Which of 15 crystals of space group Imm2 has a band gap of 1.175 eV, within 0.090 eV? You calculate the band gap for one candidate at a time with HSEsol in the unnamed plane-wave code. Before these calculations, another method, PBEsol, relaxed the structures. You start from the known mean atomic masses of the candidates, listed below.

| candidate | mean atomic mass (u) |
|---|---|
| Al2In3P5 | 55.33 |
| GaIn2P3 | 65.38 |
| Ge3Sn3N8 | 49.01 |
| AlGa2SbN2 | 52.70 |
| SrSc2HfO6 | 45.20 |
| Sc2GeTe3Se | 89.19 |
| Ga3As2P | 65.00 |
| TaNbSb2 | 129.34 |
| AlGa2SbAs2 | 73.01 |
| Hf3Ge3N8 | 61.82 |
| AlGa2SbP2 | 58.36 |
| Ga3Sb2P | 80.61 |
| Y2Sc2Ga3N7 | 41.07 |
| GeSb2Te3Se | 111.13 |
| Y2Sc2GaIn2N7 | 47.51 |

Earlier results for crystals of space group Imm2 show that a higher mean atomic mass mostly goes with a smaller band gap. We use this to choose the next candidate.

1. First you compute TaNbSb2 and get 0.000 eV.
2. To raise the value, you take GeSb2Te3Se, with a lower mean atomic mass (111.13 u), and obtain 0.000 eV.
3. That is too low, so the next candidate has a lower mean atomic mass: Sc2GeTe3Se, with 89.19 u. It gives 0.575 eV.
4. From a linear estimate, the target sits at a mean atomic mass of about 66.30 u. GaIn2P3, with 65.38 u, is the nearest candidate left and gives 1.671 eV.
5. A straight line through the last two results puts the target at a mean atomic mass of about 76.16 u. Of the candidates left, AlGa2SbAs2 comes nearest with 73.01 u, and it gives 1.174 eV.

That matches the target of 1.175 eV, and the search ends after five runs.